We want to find the pressure at which the lattice parameter a of Se (C2/m) reaches 7.080 Å, within 0.020 Å. To answer this, we run rVV10 calculations in VASP. The settings open to us are limited to 0, 1, 2 and 3 GPa, so only these can be considered.

The first run, at 0 GPa, gives 7.409 Å. The result is too high. Physics helps with the next choice here: pressure usually shortens the lattice parameters. Following this, we move to 2 GPa, which gives 7.071 Å. That lies close enough to the target of 7.080 Å, and the search is complete after two runs.